Using VASP 6.6.1 with PBEsol, runs for PbS (rock salt) at different values of pressure are made until the density comes within 0.020 g/cm³ of 8.021 g/cm³. We can run at 0, 1, 2 and 3 GPa, with nothing in between.

The search starts at 0 GPa, which gives 7.727 g/cm³.
With the value too low and the fact that pressure raises the density, 2 GPa is the next setting to run. It yields 7.971 g/cm³.
Still short of the target, though the direction was right. Next is 3 GPa, with 8.094 g/cm³.
Neither 2 GPa nor 3 GPa comes within tolerance of the target, although the two neighbours bracket 8.021 g/cm³. Of the two, 2 GPa is closer, at 7.971 g/cm³. By linear interpolation the target would sit at about 2.4 GPa.